Using SevenNet with SevenNet-l3i5, I determine which of 10 crystals with the half-Heusler structure has a maximum zone-centre phonon frequency without LO shift of 258.9 cm⁻¹, to within 8.0 cm⁻¹, by calculating one candidate after another. Known values of the mean nearest-neighbour distance, from earlier calculations, for each candidate:

| candidate | mean nearest-neighbour distance (Å) |
|---|---|
| HgPtSi | 2.6744 |
| ZnPtSi | 2.5469 |
| AlCoAg | 2.5666 |
| AlCoRu | 2.4692 |
| NbFeSb | 2.5847 |
| ThPtSn | 2.9542 |
| HfNiGe | 2.5499 |
| CoMoSi | 2.4141 |
| YNiBi | 2.8129 |
| CdPtSi | 2.6665 |

Earlier results for crystals with the half-Heusler structure show that those with a larger mean nearest-neighbour distance mostly have a lower maximum zone-centre phonon frequency without LO shift. I use this to guide the choice of the next candidate.

1. The first candidate is CoMoSi, which gives 375.6 cm⁻¹.
2. With the result above the target, I go to a larger mean nearest-neighbour distance and calculate HgPtSi (2.6744 Å). It gives 129.9 cm⁻¹.
3. The linear estimate points to a mean nearest-neighbour distance of about 2.5377 Å. I take ZnPtSi, whose mean nearest-neighbour distance of 2.5469 Å is nearest among the remaining ones, and get 184.6 cm⁻¹.
4. The last value is too low. I continue with AlCoRu, whose mean nearest-neighbour distance of 2.4692 Å is smaller, and get 342.3 cm⁻¹.

Search closed without a match. From the results so far and the rule that guided the search, the wanted crystal should have a mean nearest-neighbour distance between 2.4692 Å and 2.5469 Å, but none of the untried candidates falls in that range. The closest result was that of ZnPtSi, at 184.6 cm⁻¹.